At which pressure does the minimum direct gap of Cs2TeI6 (Fm-3m) come to 1.589 eV, within 0.010 eV? We settle this by calculations with WC in ABINIT 10.8.3. The geometries used here come from an earlier relaxation with r2SCAN. Calculations are available only at the following settings: 0, 0.5, 1, 1.5 and 2 GPa.

The search opens with a run at 1.5 GPa, which gives 1.426 eV. Being below the target, this result calls for a second run to find the trend. At 1 GPa we obtain 1.465 eV.

Following a straight line through the previous two results leads to about -0.59 GPa, so the next run is at 0 GPa. It gives 1.591 eV. Since this agrees with 1.589 eV within the tolerance, the search is complete after three runs.